Using PBE+D3 in CP2K 2026.2, we calculated the minimum direct gap of one candidate at a time, looking among 13 crystals that contain sulfur for a value of 1.461 eV within 0.100 eV. Before these calculations, the crystal structures had been relaxed with PBEsol.

The table below listed the candidates with their mean atomic mass, which was known before the search began.

| candidate | structure | mean atomic mass (u) |
|---|---|---|
| Zn2SeS | P-4m2 | 60 |
| Li2S | Pn-3m | 15 |
| AlGaS3 | Cm | 39 |
| AlGaIn2S6 | R3 | 52 |
| Na2Li2SO | R3m | 18 |
| Cu2S | Pn-3m | 53 |
| KHS | P2_1/m | 24 |
| Ag5PS4Cl2 | Amm2 | 64 |
| Zn2Cd4Se3S3 | P3m1 | 76 |
| Sn2SeS3 | Ima2 | 69 |
| Mg3Zn5Se4S4 | Pm | 53 |
| Ga2S3 | R-3c | 47 |
| RbLiS2 | P3m1 | 39 |

Among crystals that contain sulfur, earlier results showed that the minimum direct gap was mostly smaller where the mean atomic mass was higher. The search followed this trend.

The search started with Sn2SeS3. Its minimum direct gap was 0.773 eV.

The last value fell short of the target, so Cu2S, with its lower mean atomic mass of 53 u, was calculated next, giving 1.325 eV.

According to a straight line through the two latest points, the target corresponded to a mean atomic mass near 49 u. We chose Ga2S3, whose mean atomic mass of 47 u came closest, and obtained 0.784 eV.

The result for Ga2S3 moved away from the target, against the rule of thumb, so mean atomic mass was not all that counted. The search went on. Since the value was below the target, the search moved to a lower mean atomic mass with RbLiS2, at 39 u, which gave 1.400 eV.

The value was close enough to 1.461 eV, and the search stopped with this crystal.